Using SIESTA with PBE, the workflow calculates the band gap of 10 crystals that contain zinc one by one until it finds a value of 1.2 eV, within 0.1 eV. Each candidate's formation energy has been calculated before, and the table below summarizes these results.

```
candidate   structure  formation energy (eV/atom)
ZnNi2O4          Imma                      −1.029
ZnCrAlS4         Imma                      −0.968
ZnPd           P4/mmm                      −0.558
Zn6AlSb          R-3m                       0.108
LaZnNiSi         Cmmm                      −0.555
SrZn3O4          R-3m                      −1.772
MgZn4O5          Imm2                      −1.818
Zn5HgTe6         P3m1                      −0.285
Mg2ZnTl         F-43m                       0.121
Mg2Zn5CdO8        R3m                      −1.706
```

Among crystals that contain zinc, earlier results show that those with a higher formation energy mostly have a smaller band gap. This guides the choice of the next candidate.

Beginning with LaZnNiSi, the workflow obtains a band gap of 0.0 eV. This is too low, so the next candidate should have a lower formation energy. The choice is MgZn4O5, whose formation energy is −1.818 eV/atom, and it gives 1.2 eV. With this value the crystal meets the requirement, and no further candidates need to be calculated.